For ScAlO3 (Pnma), the strain along [001] under uniaxial stress giving a uniaxial stress of 5.36 GPa within 0.90 GPa is located with PBEsol calculations in VASP 6.6.1. Only -3, -1.5, +1.5 and +3 % are supported as settings for new runs.

The first run, at -1.5 %, gives -4.76 GPa. It is known that more stretching needs more tensile stress. With the current value too low, +3 % was therefore chosen next, and 9.41 GPa was obtained.

Linear estimation from the last two runs gives about +1.7 %. The run is made at +1.5 %, the closest available, with the result 4.76 GPa. With this, 5.36 GPa is matched within the tolerance after three runs, and the search is closed.